# Finding among films with (100) faces that contain sulfur a crystal with a given minimum direct gap

The target is a minimum direct gap of 0.992 eV, within 0.070 eV, and the candidates are 11 films with (100) faces that contain sulfur. Calculations with PBE in GPAW are run for one candidate after another. The table below lists the mean nearest-neighbour distance of each candidate, taken from earlier calculations.

```
candidate,crystal structure,film,mean nearest-neighbour distance (Å)
CsGaS2(100),C2/c,10.7 Å,2.60
ZnCd2S3(100),I-4m2,6.1 Å,2.42
Zn3Te2S(100),I-4m2,6.3 Å,2.48
Zn3SO2(100),Imm2,5.2 Å,1.98
NaBiS2(100),Fdd2,6.1 Å,2.65
Li3PS4(100),I-42m,5.6 Å,2.16
In2TeS(100),Pmn2_1,6.4 Å,2.63
MgZn2SeS2(100),I-4m2,6.0 Å,2.36
In2SeS2(100),C2,4.9 Å,2.61
ZnSO4(100),I-4,5.0 Å,1.56
Zn2CdS3(100),I-4m2,7.9 Å,2.34
```

Earlier results for films with (100) faces that contain sulfur show that those with a larger mean nearest-neighbour distance mostly have a smaller minimum direct gap. The next candidate is chosen with this in mind.

Starting with CsGaS2(100), the calculated minimum direct gap is 2.512 eV.

The result is above the target. The search therefore moves to a crystal with a larger mean nearest-neighbour distance, NaBiS2(100) (2.65 Å), which gives 1.006 eV.

This value matches 0.992 eV within the tolerance, so this crystal is the one that was looked for.